The estimated Vickers hardness of crystals of four elements and the selection of a candidate

Calculations with PET-OMAD-S in UPET 0.3.1 were made one candidate at a time to find which of 11 crystals of four elements had an estimated Vickers hardness of 3.85 GPa, with a tolerance of 0.10 GPa.

For each candidate, the bulk modulus was available from previous calculations, as the table shows.

| candidate | bulk modulus (GPa) |
|---|---|
| Ga5InSbAs5 (P3m1) | 57.60 |
| AlGa2As2N (I-4m2) | 88.52 |
| AlIn5Sb4As2 (Cm) | 45.48 |
| AlGaAsP (Pm) | 72.83 |
| Al2Ga5As4P3 (R3m) | 70.88 |
| Al2GaInSb4 (Pm) | 49.12 |
| Si2GeSnC2 (I-4m2) | 125.07 |
| In8As4PN3 (R3m) | 69.35 |
| Al2In2SbAs3 (Fmm2) | 56.17 |
| Al5Ga3As4P4 (Cm) | 66.39 |
| AlGaInAs3 (P3m1) | 59.74 |

Previous results had indicated that, among crystals of four elements, a higher bulk modulus usually meant a higher estimated Vickers hardness, and candidates were chosen with this in view.

The search began with AlGa2As2N, which gave 6.30 GPa. This was too high, so a crystal with a lower bulk modulus was taken next: AlGaInAs3, whose bulk modulus was 59.74 GPa. It gave 4.61 GPa. A linear estimate from the last two results placed the target near a bulk modulus of 46.80 GPa. The closest remaining candidate was AlIn5Sb4As2, with 45.48 GPa, which gave 3.19 GPa. A straight line through the two most recent results met the target at a bulk modulus of about 52.11 GPa. Since Al2GaInSb4 came nearest with 49.12 GPa, it was taken next and gave 4.00 GPa. After four runs, the search was brought to a close with no crystal found. The results gathered up to that point, read according to the guiding rule, placed the bulk modulus of the sought crystal between 45.48 GPa and 49.12 GPa. No remaining candidate had a value in that interval, and the closest result had been 4.00 GPa for Al2GaInSb4.